Controlling the minimum direct gap of Al2CS (R3m) through the biaxial strain in the (0001) plane

The aim was to find the biaxial strain in the (0001) plane at which the minimum direct gap of Al2CS (R3m) reached 1.60 eV within 0.01 eV. This was determined from PBEsol calculations in CP2K. The grid of settings comprised -3.6, -2.4, -1.2 and 0 % only.

The initial setting was 0 %, giving 1.68 eV. The starting run was made at the end of the available range, and its value was too high. Only settings on one side were left, and -2.4 % was tried next. It gave 1.56 eV. According to a linear estimate based on the last two runs, the target lay at about -1.6 %. The next run was therefore made at -1.2 %, giving 1.62 eV. Between -2.4 % and -1.2 %, two adjacent settings, the results enclosed the target of 1.60 eV, but neither came within the tolerance. The closer of the two was -1.2 %, which gave 1.62 eV. By linear interpolation, the target would be reached at about -1.6 %.